### A wanted elastic constant C13 among crystals of space group I4mm

Among 12 crystals of space group I4mm, we seek one whose elastic constant C13 is 198.76 GPa, to within 3.00 GPa. Runs in MACE with MACE-MPA-0 give the elastic constant C13 candidate by candidate.

Earlier calculations give the volume per atom of each candidate:

| candidate | volume per atom (Å³) |
|---|---|
| ZrTi2N2O | 10.81 |
| HfWSi | 16.47 |
| CoPt3Si4 | 13.75 |
| Sr3HfSnO7 | 14.81 |
| CoNiMo | 12.50 |
| Hf3TiCN3 | 11.34 |
| Ta2VSiC2 | 13.12 |
| Hf2TiCN2 | 11.27 |
| Zr2Ta3C2N3 | 11.54 |
| CoCuPt | 13.11 |
| HfTiN2O | 15.93 |
| CoNiRu | 12.02 |

Among crystals of space group I4mm, earlier results show that a larger volume per atom mostly goes with a lower elastic constant C13. This guides the choice. The search begins with CoNiMo, whose elastic constant C13 is 153.86 GPa. The result stays under the target. The next candidate, ZrTi2N2O, has a smaller volume per atom (10.81 Å³) and gives 200.69 GPa. This is the crystal sought. The search takes two runs in all.